### Matching a required band gap within a set of crystals of space group Pm

This record covers a search among 8 crystals of space group Pm for a band gap of 3.30 eV within 0.10 eV. The band gap of each candidate was calculated individually, using r2SCAN in the unnamed plane-wave code. The geometries used were taken from prior relaxations with PBEsol.

The candidates and their known mean atomic mass were as follows.

| candidate | mean atomic mass (u) |
|---|---|
| Hf3PtSi4 | 105 |
| Li4Cd2SiGeO8 | 30 |
| Pd2SiGe | 78 |
| BaCaSn2O6 | 51 |
| HfTi3Si4 | 54 |
| Li4Zn2SiGeO8 | 24 |
| Li4Hg2SiGeO8 | 41 |
| Zn3CdO4 | 47 |

The candidates were ordered using a trend found in earlier results for crystals of space group Pm: those with a higher mean atomic mass mostly had a smaller band gap.

Hf3PtSi4 was calculated first. Its band gap came out at 0.00 eV. The value was below the target. BaCaSn2O6 followed, with a lower mean atomic mass of 51 u, and yielded 1.94 eV. Since the value fell short of the target, Li4Cd2SiGeO8 was chosen for its lower mean atomic mass of 30 u. The result was 3.28 eV. The result met the target of 3.30 eV within the tolerance, so this was the crystal being sought.